This search concerned the biaxial strain in the (001) plane needed for Zr3HfO8 (Pmm2) to reach a band gap of 3.55 eV, within 0.03 eV. The band gap was calculated with PBE, using VASP. Runs were possible at 0, +1, +2 and +3 % and at no intermediate or further settings.

At 0 %, the first run gave 4.13 eV.

At the outermost setting the value was too high. This left the settings on one side only, and of these +2 % was taken next. It gave 3.73 eV.

Drawing a straight line through the last two results placed the target near +2.9 %. The closest setting available was +3 %, and it gave 3.54 eV.

This met the target within the tolerance, which concluded the search.